### The volume per atom of TiVS4 (P-3m1) versus the biaxial strain in the (0001) plane, and where it meets the target

To find the biaxial strain in the (0001) plane at which the volume per atom of TiVS4 (P-3m1) comes to 16.379 Å³ (within 0.030 Å³), I ran PBE+D3(BJ) calculations in VASP 6.6.1. Settings other than -2.4, -1.6, -0.8 and 0 % could not be run, so only those values are covered.

Starting at 0 %, the result is 16.950 Å³. The value so far is too high. Since stretching a crystal usually gives it more volume, the next setting to try is -0.8 %, which gave 16.776 Å³.

The last two results, joined by a straight line, hit the target at roughly -2.63 %. So next is -2.4 %, giving 16.397 Å³. That is within tolerance of the target, so the search stops here.